Finding a target formation energy among crystals of space group Pnma

We search 12 crystals of space group Pnma for a formation energy of 1.5081 eV/atom, within 0.1000 eV/atom. Each candidate is calculated in turn with PBE in SIESTA 5.4.2.

The known mean atomic mass of the candidates is as follows.

| candidate | mean atomic mass (u) |
|---|---|
| FeAs | 65.4 |
| V2O3 | 30.0 |
| MoGe2 | 80.4 |
| YCu | 76.2 |
| LaSeBr | 99.3 |
| Sc2PbSe4 | 87.6 |
| Sc2PbTe4 | 115.4 |
| LiNbO3 | 29.6 |
| Cs2Mo | 120.6 |
| Ti2O3 | 28.7 |
| Al3Ni | 34.9 |
| Sc2PbS4 | 60.8 |

Earlier results for crystals of space group Pnma show that those with a higher mean atomic mass mostly have a higher formation energy. This guides the choice of candidate. The search begins with Ti2O3, which gives a formation energy of -2.9726 eV/atom. This is too low. So a crystal with a higher mean atomic mass is next: Cs2Mo, with a mean atomic mass of 120.6 u. It gives 1.4546 eV/atom. This is the crystal that was sought.